Required pressure for a given change in volume per atom of Ru (hcp)

This memo records a search for the pressure at which Ru (hcp) reaches a change in volume per atom of -2.26 %, give or take 0.10 %. All runs use PBE in VASP. The settings open to me are 2.5, 5, 7.5 and 10 GPa. Nothing in between can be run.

At 10 GPa the result is -2.92 %. I began at one end of the available settings. The value was too low, so the only settings left to try were on one side, and I continued with 5 GPa. It gave -1.52 %. From the last two runs, a linear estimate points to about 7.6 GPa, so I chose 7.5 GPa as the nearest available setting. It gives -2.23 %. This is close enough to the target of -2.26 %, and the search ends after three runs.